### Selecting one of the crystals of space group I-42m by its mean nearest-neighbour distance

The question is which of the 9 crystals of space group I-42m reaches a mean nearest-neighbour distance of 2.69 Å within 0.02 Å. Each candidate gets its own calculation with MACE-MPA-0 in MACE 0.3.16.

The mean atomic mass of each candidate is listed below. These values are already known.

```
candidate,mean atomic mass (u)
Re3P,147
NaLaSn2O6,50
RbScTi2O6,32
Mg2AlCuTe4,81
GaCd2CuS4,61
ZnCdSn2Sb4,113
CsYSn2O6,56
Mn2InCuTe4,100
LaSc2FeO6,38
```

Earlier results on crystals of space group I-42m give a trend. Where the mean atomic mass is higher, the mean nearest-neighbour distance is mostly larger. The choice of candidate follows it.

The first candidate is RbScTi2O6. Its mean nearest-neighbour distance comes out at 2.07 Å.

That is too low. The next candidate has a higher mean atomic mass. It is ZnCdSn2Sb4, at 113 u, and it gives 2.73 Å.

A straight line through the last two results reaches the target at a mean atomic mass near 108 u. The closest candidate still left is Mn2InCuTe4 (100 u), which gives 2.69 Å.

This crystal matches the target. The search ends after three runs.